A series of PBE+D3 calculations in CP2K 2026.2 was undertaken to establish the number of layers at which the minimum direct gap of Sn2SeS3 (Cm) lies within 0.02 eV of 1.24 eV. Prior to these calculations, the crystal structures had been relaxed with r2SCAN+D3(BJ). Runs are possible at 1, 2, 3 and 4 layers and at no other settings.

The initial run was made at 4 layers and produced 0.75 eV. The starting setting was the most extreme one available. Its value fell short of the target. Settings on the far side do not exist, so the search moved the other way. With 3 layers, the value is 0.93 eV. The direction of the last step was correct, but its size was not sufficient. Proceeding further to 2 layers gave 1.10 eV. As the last step did not go far enough, though in the right direction, the next setting was 1 layer. It produced 1.24 eV. This lies within the tolerance of the target, and the search is concluded after four runs.